## Identification of a crystal with the required minimum direct gap among crystals of space group P3m1

The search covers 14 crystals of space group P3m1, with a target minimum direct gap of 3.00 eV and a tolerance of 0.07 eV. Calculations are made with PBEsol in PySCF, one candidate at a time. All structures had been relaxed with PBE+D3(BJ) before the values were calculated. The candidates are listed with their known mean atomic mass.

\begin{tabular}{lr}
\hline
candidate & mean atomic mass (u) \\
\hline
WMoSeS3 & 75.8 \\
Mo2TeSe3 & 92.7 \\
HfSeS & 96.5 \\
LaAlO3 & 42.8 \\
W2Mo2SeS7 & 71.9 \\
WMo3Se5S3 & 80.2 \\
W2SeS3 & 90.5 \\
W3MoSe4S4 & 91.0 \\
YAlO3 & 32.8 \\
WMoTeSe3 & 107.4 \\
AlBiO3 & 56.8 \\
W2Mo2Se3S5 & 79.7 \\
AgAuI2 & 139.7 \\
Mo2SeS3 & 61.2 \\
\hline
\end{tabular}

The choice is guided by a trend seen in earlier results for crystals of space group P3m1: as the mean atomic mass rises, the minimum direct gap mostly falls.

First, Mo2SeS3 is calculated. Its minimum direct gap is 1.32 eV. This is too low, so a crystal with a lower mean atomic mass is taken next: YAlO3, with 32.8 u. It gives 2.95 eV. This matches 3.00 eV within the tolerance, so the search is concluded with this crystal.